Here we search for the pressure that brings the Fermi velocity of Mg (hcp) to 10.28 ×10⁵ m/s within 0.01 ×10⁵ m/s, using PBEsol in VASP. The available settings are 0, 0.5, 1 and 2 GPa, and no others can be used for a run.

We start at 0 GPa and obtain 10.37 ×10⁵ m/s.

The first run used a setting at one end of the range, and its value came out too high. That leaves only settings on one side, so the next run uses 0.5 GPa, which gives 10.35 ×10⁵ m/s.

The linear estimate from the two latest results is about 2.25 GPa. The closest setting to that is 2 GPa, which gives 10.29 ×10⁵ m/s.

That is within the tolerance, and the search ends here.